The aim is to find the pressure at which TaVO5 (Cmmm) has a mean nearest-neighbour distance of 1.8077 Å, to within 0.0010 Å. Calculations use r2SCAN in VASP 6.6.1. Only the settings 0, 1.5, 3, 4.5 and 6 GPa can be used.

We start at 4.5 GPa. The result is 1.8130 Å.

So far the value is too high. We know that pressure usually brings the atoms closer together. The search therefore moves to 6 GPa and obtains 1.8077 Å.

The result meets the target of 1.8077 Å within the tolerance. The search ends after two runs.